W2Se3S (Cm): solving for the biaxial strain in the (100) plane at a given density

The task is to find the biaxial strain in the (100) plane that puts the density of W2Se3S (Cm) at 9.156 g/cm³, with a tolerance of 0.040 g/cm³. We calculate with PBE+D3(BJ), using VASP 6.6.1. The available settings are -3, -1.5, 0, +1.5 and +3 %. There are no runs at any other setting.

First run, at −3 %: 9.545 g/cm³. The value so far is too high. Since stretching a crystal usually lowers its density, the next setting to try is −1.5 %, on the side that this points to. It gives 9.336 g/cm³. On a straight line through the last two results, the target sits at about −0.2 %. At 0 %, the nearest setting, we get 9.135 g/cm³. That is close enough to 9.156 g/cm³, within the tolerance, so the search ends after three runs.